The aim is to locate the pressure for which MgZnO2 (Cm) has a mean nearest-neighbour distance of 1.9797 Å, accurate to 0.0020 Å, and UPET calculations at the PET-OMat-S level serve this purpose. In practice this question can only be addressed at 0, 2, 4 and 6 GPa, since these are the only settings at which runs are possible.

At 0 GPa, the initial calculation yields 1.9909 Å. The result so far was too high, and since pressure usually brings the atoms closer together, the next run used 2 GPa, which gave 1.9800 Å. This value is within the tolerance of the target, so no further runs were needed, and the search was complete after two runs.